### Searching crystals of the Cu3Au type for a specified transverse speed of sound

The task is to find which of 14 crystals of the Cu3Au type has a transverse speed of sound of 2.20 km/s, within 0.10 km/s. The transverse speed of sound is calculated for one candidate at a time with PBE in SIESTA.

The table below lists the mean nearest-neighbour distance of each candidate, taken from earlier calculations.

```
candidate,mean nearest-neighbour distance (Å)
NiPt3,2.7407
ZnAu3,2.9022
PtRu3,2.7180
Pt3Sn,2.8813
Ru3Mo,2.7264
Zn3Mo,2.7150
GaPt3,2.7925
AlPt3,2.7738
CuAu3,2.8677
Zn3W,2.7159
InPt3,2.8680
PdPt3,2.7973
Al3Co,2.6824
La3In,3.6088
```

Earlier results for crystals of the Cu3Au type show that those with a larger mean nearest-neighbour distance mostly have a lower transverse speed of sound. This guides the choice of candidates.

1. The search begins with La3In, which gives 1.70 km/s.
2. With the value too low, the next choice is ZnAu3, whose mean nearest-neighbour distance of 2.9022 Å is smaller. The calculation gives 1.18 km/s.
3. The result for ZnAu3 moved away from the target, contrary to the rule of thumb, so the mean nearest-neighbour distance alone does not determine the outcome. The search continues. Since the value falls short of the target, the search moves to a smaller mean nearest-neighbour distance and takes Al3Co (2.6824 Å). Its result is 3.81 km/s.
4. The last two results, taken on a straight line, reach the target at a mean nearest-neighbour distance of approximately 2.8170 Å. The candidate closest to this value is PdPt3 (2.7973 Å), for which the result is 1.77 km/s.
5. From the last two results, a linear estimate locates the target at a mean nearest-neighbour distance of about 2.7731 Å. AlPt3, at 2.7738 Å, is the closest candidate left and gives 2.29 km/s.

The value is within the tolerance of the target, so this is the crystal that was looked for, and five runs were needed.